Which share of Ga replaced by In gives GaCuO2 (R-3m) a maximum zone-centre vibration frequency of 691.2 cm⁻¹? A result within 2.0 cm⁻¹ counts as a hit. Runs are made with PBEsol in VASP 6.6.1. The runs are limited to 0, 33.3, 66.7 and 100 %.

A first run at 0 % gives 705.3 cm⁻¹. The first run used the setting at one end of the range, and its result was too high. Only settings on one side of it are left. The next run uses 33.3 %. It gives 690.4 cm⁻¹.

The tolerance is met. The search took two runs in total. Interpolation gives a finer answer. Exactly 691.2 cm⁻¹ would need about 31.5 %.